### HfO2 (P2_1/c): setting the minimum direct gap by pressure

The task is to find the pressure at which the minimum direct gap of HfO2 (P2_1/c) reaches 6.278 eV, within 0.020 eV. We answer this with HSE06@PBE calculations in GPAW 26.7.0. Structure relaxation was done beforehand, using PBEsol. Runs can only be done at the following settings: 0, 2.5, 5 and 7.5 GPa.

Our starting point is 0 GPa, with a result of 5.910 eV.

The first run, at the outermost setting, gave a value that is too low. With that, the search can only move in one direction. Next comes 5 GPa, with a result of 6.117 eV.

A linear estimate from the last two runs points to about 8.9 GPa. We take 7.5 GPa, the closest available setting, and get 6.285 eV.

That falls within the tolerance, so the search is finished.